Using UPET with PET-OMAD-S, we calculate the Debye temperature of 11 crystals of three elements, one at a time, looking for a value of 210.3 K within 20.0 K. The table below lists the volume per atom of every candidate, taken from earlier calculations.

```
candidate  structure  volume per atom (Å³)
Zr2Nb4C3        C2/m                  14.7
LaTaO4          C2/c                  13.9
Ta3Nb5N8        Imm2                  10.4
Al3Sb2As       I-4m2                  26.9
InRuPb          Imma                  22.0
LiIn2Ru      Heusler                  16.6
HfBeSi      P6_3/mmc                  13.8
CdSnO3           R-3                  13.0
KZn4As3       P4/mmm                  21.1
Ti2VC3          Immm                   9.5
GaIn3As4       P-4m2                  26.8
```

To guide the choice, we rely on earlier results for crystals of three elements: where the volume per atom is larger, the Debye temperature is mostly lower.

1. Our first candidate, HfBeSi, gives 515.7 K.
2. This is too high, so the next candidate should have a larger volume per atom: KZn4As3, with 21.1 Å³. It gives 216.4 K.

That matches the target of 210.3 K within the tolerance, and the search is complete after two runs.